The target is a density of 3.958 g/cm³, with a tolerance of 0.200 g/cm³, among 12 crystals of three elements. Each candidate is calculated in turn with LDA in VASP 6.6.1. Known values of mean atomic mass for all candidates are listed here.

```
candidate,structure,mean atomic mass (u)
Zr3MoN4,P-6m2,53
PrAlGe,I4_1md,80
FeCo2Si,Heusler,50
TaO2F,P4_2/mmc,58
Al3Ru3W2,P-6m2,94
Mg2VO4,spinel,23
SiGeO4,Pc,27
Ni6SbS2,I4mm,60
NiPdSi,half-Heusler,64
Ir3Ru2Si10,I4/mmm,71
CaTiO3,I4/mcm,27
Pb4Te3Se,R-3m,161
```

The choice of candidates follows a pattern seen in earlier results for crystals of three elements: a higher mean atomic mass mostly comes with a higher density.

A first calculation for Ni6SbS2 yields a density of 7.905 g/cm³.

Since the value is above the target, a candidate with a lower mean atomic mass is chosen: Mg2VO4, at 23 u. Its result is 3.882 g/cm³.

That makes it the crystal sought, and the search stops after two runs.